The aim here is to identify, among 8 crystals of space group R3 that contain oxygen, a crystal whose band gap equals 1.67 eV within 0.06 eV. Candidates are calculated one after another with optB88-vdW in VASP 6.6.1. The structures used here are those obtained from a previous relaxation with PBEsol. For each candidate, the mean atomic mass is already available and is listed below.

```json
[
  {"candidate": "Al3GaO6", "mean atomic mass (u)": 24.7},
  {"candidate": "ScGa2InO6", "mean atomic mass (u)": 39.5},
  {"candidate": "HfZn2SnO6", "mean atomic mass (u)": 52.4},
  {"candidate": "Ga2InBiO6", "mean atomic mass (u)": 55.9},
  {"candidate": "ScFeBi2O6", "mean atomic mass (u)": 61.5},
  {"candidate": "GaIn3O6", "mean atomic mass (u)": 51.0},
  {"candidate": "Li4TaNb2BiO12", "mean atomic mass (u)": 39.8},
  {"candidate": "AlGa2InO6", "mean atomic mass (u)": 37.7}
]
```

For crystals of space group R3 that contain oxygen, earlier results suggest that a higher mean atomic mass usually accompanies a smaller band gap, and the candidates are chosen with this in mind.

The first calculation, for ScFeBi2O6, gives a band gap of 0.77 eV.

Since the value falls short of the target, the next candidate should have a lower mean atomic mass. The choice falls on HfZn2SnO6 (52.4 u), which gives 2.77 eV.

A linear estimate from the last two results suggests a mean atomic mass of roughly 57.4 u. Among the candidates left, Ga2InBiO6 (55.9 u) is nearest, and its calculation yields 1.66 eV.

The calculation for Ga2InBiO6 gives 1.66 eV, which meets the target after three runs.